# Locating a chosen density among crystals of four elements

The search concerns 11 crystals of four elements, and the goal is a density of 6.734 g/cm³, within 0.090 g/cm³. With SevenNet-0 in SevenNet, the candidates are calculated one at a time.

Each candidate's mean atomic mass is known beforehand and appears in the table below.

| candidate | mean atomic mass (u) |
|---|---|
| Y2PtSnO6 (R-3) | 59 |
| Na2Li2SeO (R3m) | 26 |
| BaPbI2F2 (R-3m) | 106 |
| AlInCu2O4 (C2/m) | 42 |
| HfCo2Si4Ge (Pm) | 60 |
| K2TaNbO6 (Fm-3m) | 45 |
| ZrHf2SiO8 (I-4m2) | 50 |
| NbSnPb2O6 (P4/mmm) | 72 |
| Hg3TeSeS (P3m1) | 140 |
| Hf2TiSi3C6 (P31m) | 47 |
| Al2WMoN4 (P3m1) | 49 |

In the search that follows, one guide is the trend seen earlier for crystals of four elements: where the mean atomic mass is higher, the density is mostly higher as well.

The search starts with NbSnPb2O6. Its density is 8.533 g/cm³.

Being too high, the value points to a lower mean atomic mass. Accordingly, Na2Li2SeO (26 u) is calculated next, giving 2.490 g/cm³.

According to a straight line through the two most recent results, the target corresponds to a mean atomic mass of about 58 u. Of the crystals not yet calculated, Y2PtSnO6, with 59 u, lies nearest, and it gives 6.909 g/cm³.

Since the value exceeds the target, the search moves to ZrHf2SiO8, whose mean atomic mass of 50 u is lower. Its result is 6.801 g/cm³.

With this result inside the tolerance, the search among the crystals stops here.